Calculations with PBE+D3(BJ) in VASP are used to find out at which share of O replaced by N the distance to the site's neighbours of AlInO3 (R3m) equals 1.9114 Å, within 0.0030 Å. Only the following settings are available for runs: 0, 4.76, 8.33 and 16.67 %.

A first calculation at 0 % yields 1.8899 Å. An initial calculation at the limit of the range gave a value below the target. Only settings in one direction are therefore left, and 8.33 % follows with 1.9123 Å. This result is close enough to the target of 1.9114 Å, and we stop here after two runs. For the exact value of 1.9114 Å, interpolation between the runs gives a setting of about 8.00 %.